This search goes through 12 crystals of space group Imm2, calculating one effective electron mass at a time with PBE in VASP, until one comes within 0.1 mₑ of 0.7 mₑ.

Earlier calculations give the band gap for every candidate, as shown in the following table.

```
candidate,band gap (eV)
ScAlBi2O6,1.7
BaSi6N8,3.3
Si3SnO8,3.0
Al5Sb2As2P,0.6
Al2Ga3Sb2As3,0.3
SiC2,1.1
HfTi2GeO8,1.5
MgCd2Se2S,1.2
Na2Sb2SeO3,1.1
Al2GaSb2As,0.4
Si5Sn,0.3
ZnCd2TeSe2,0.4
```

For crystals of space group Imm2, a larger band gap has mostly gone together with a larger effective electron mass in earlier results, and this helps us decide which candidate to try.

1. The first candidate is ZnCd2TeSe2, with an effective electron mass of 0.1 mₑ.
2. Too low. The next choice is ScAlBi2O6, with a larger band gap of 1.7 eV, and it yields 0.7 mₑ.

With a result this close to 0.7 mₑ, this crystal is the answer, found after two runs.